At which uniaxial strain along z does the volume per atom of KTaO3 (cubic perovskite) reach 12.75 Å³, to within 0.02 Å³? Calculations with PBEsol in the unnamed plane-wave code are used to find out. The choice of settings is limited to 0, +0.6, +1.2, +2.4 and +3 %, and no further values can be calculated.

The first run, at 0 %, gives 12.66 Å³. The current value is too low. It is known that stretching a crystal usually gives it more volume, so the appropriate next step is +1.2 %, for which the value is 12.81 Å³.

A straight line through the last two runs reaches the target at about +0.72 %. The nearest available setting is +0.6 %, which gives 12.74 Å³. Since this is close enough to 12.75 Å³, the search ends at this point.